Runs with PBE in FLEUR search for the biaxial strain in the (0001) plane that brings the band gap of AlGa2N3 (P3m1) to 1.66 eV, within 0.03 eV. The crystal structures were relaxed beforehand with PBEsol. At 0, +1.5, +3 and +4.5 % a run is possible, and at no other setting.

The first run, at 0 %, gives 2.35 eV. Already at an end of the range, the first run gave a value that is too high. That leaves settings on one side only. Next is +3 %, which gives 1.93 eV. By a linear estimate, the target lies near +4.9 %. The next run uses the nearest setting, +4.5 %, and returns 1.67 eV. Close enough to 1.66 eV. The search stops after three runs.